Progress report: searching crystals with the half-Heusler structure for a chosen minimum optical phonon frequency

Among 15 crystals with the half-Heusler structure, we want one with a minimum optical phonon frequency of 279 cm⁻¹, accepting a deviation of up to 6 cm⁻¹. The candidates are run one by one with SevenNet-l3i5 in SevenNet. Previous calculations supply the bulk modulus of each candidate. They are summarised in the following table.

| candidate | bulk modulus (GPa) |
|---|---|
| ZrPtGe | 147 |
| TiNiSi | 189 |
| NiRuSi | 323 |
| VNiSi | 265 |
| CuPtSb | 126 |
| BaMgGe | 39 |
| NbCoSi | 181 |
| ZnAlAu | 85 |
| SrMgGe | 39 |
| NaLiSe | 26 |
| ThNiSn | 121 |
| AlGaAu | 84 |
| TaCoSi | 173 |
| VCoSi | 222 |
| CoPtSi | 190 |

Within crystals with the half-Heusler structure, earlier results link a higher bulk modulus to a higher minimum optical phonon frequency in most cases. This relation shapes the choice of candidates. A first run for BaMgGe yields 146 cm⁻¹. Since the value is too low, we picked VCoSi, which has a higher bulk modulus of 222 GPa. The result is 255 cm⁻¹. A linear estimate from the two most recent results gives a bulk modulus of about 262 GPa. The nearest remaining crystal is VNiSi, with 265 GPa, and it gives 283 cm⁻¹. The result lies close enough to 279 cm⁻¹, which makes this crystal the one we wanted. The search ended after three runs.